We search for the strain along [100] under uniaxial stress at which the volume per atom of Ba2HfTiO6 (P4/mmm) reaches 13.73 Å³ within 0.01 Å³, computing each run with PET-MAD-S 1.6 in UPET. Runs are possible only at -1, -0.5, 0, +0.5 and +1 %, and the search therefore stays within this set.

Starting at 0 %, we find 13.69 Å³. The current value is too low. Since stretching a crystal usually gives it more volume, the search moves to +1 %, which gives 13.76 Å³.

The last two runs define a line that meets the target at roughly +0.57 %. We take the nearest setting, +0.5 %, and get 13.72 Å³. This is close enough to the target of 13.73 Å³, and the protocol ends after three runs.

The table below lists all runs described above, in the order in which we make them.

```
strain (%),volume per atom (Å³)
0,13.69
1,13.76
0.5,13.72
```